## Choosing the strain along [010] under uniaxial stress that gives Nb2MoO8 (Cmm2) a wanted volume per atom

At which strain along [010] under uniaxial stress does the volume per atom of Nb2MoO8 (Cmm2) come to 13.977 Å³, within 0.009 Å³? This is answered with calculations in UPET 0.3.1, using PET-MAD-S 1.6. The available settings are limited to -3.6, -2.4, -1.2 and 0 %.

The first run is at 0 %. It gives 14.037 Å³. At this point the value is too high. The relevant fact is that stretching a crystal usually gives it more volume. This points to -2.4 % as the next setting. The run gives 13.914 Å³. A linear estimate from the last two runs puts the target near -1.2 %. The closest setting that can be used is -1.2 %. The run there gives 13.974 Å³. The result lies within the tolerance. The search took three runs in total.